**Selection of a crystal with a given shear modulus from a set of crystals of space group P2/m that contain sulfur**

Among 9 crystals of space group P2/m that contain sulfur, the one with a shear modulus of 17.6 GPa, within 0.3 GPa, is sought. The shear modulus is calculated for one candidate at a time with MACE-MPA-0+D3(BJ) in MACE.

The following table lists the formation energy of the candidates as determined in earlier calculations.

```
candidate  formation energy (eV/atom)
Bi4Te3S3                      -0.3231
Sb4Te3S3                      -0.2154
ZrHf2SnS8                     -1.3712
Sb4Te4SeS                     -0.2147
ZrSnS4                        -1.0499
TiPtSe2S2                     -0.7521
TiPtS4                        -0.8346
ZrPtS4                        -0.9211
ZrHf2TiS8                     -1.5942
```

In earlier results for crystals of space group P2/m that contain sulfur, the formation energy and the shear modulus mostly change in opposite directions. This relation, limited to crystals of space group P2/m that contain sulfur, served as a guide in the search.

The calculation for ZrSnS4, chosen as the first candidate, gives 24.4 GPa. A crystal with a higher formation energy is required because the result lies above the target. Sb4Te4SeS, with a formation energy of -0.2147 eV/atom, is calculated next and gives 17.7 GPa. As this value lies within the tolerance of the target, the search among the crystals was concluded with this candidate.